The aim is to find the share of Sn replaced by Si at which Sn4Se7S (C2) reaches a formation energy of -0.397 eV/atom, to within 0.007 eV/atom. We use PET-MAD-S 1.6 calculations, run in UPET 0.3.1. The settings we can compute are limited to 0, 25, 50, 75 and 100 %.

The starting point is 75 %, with a result of -0.503 eV/atom. The value is too low. With a single run we cannot yet tell the direction, so the next run is at 100 %, which gives -0.540 eV/atom. The linear estimate from the last two runs is about 3 %. The nearest setting we can use is 0 %, and it gives -0.394 eV/atom. That falls within the tolerance, which finishes the search after three runs.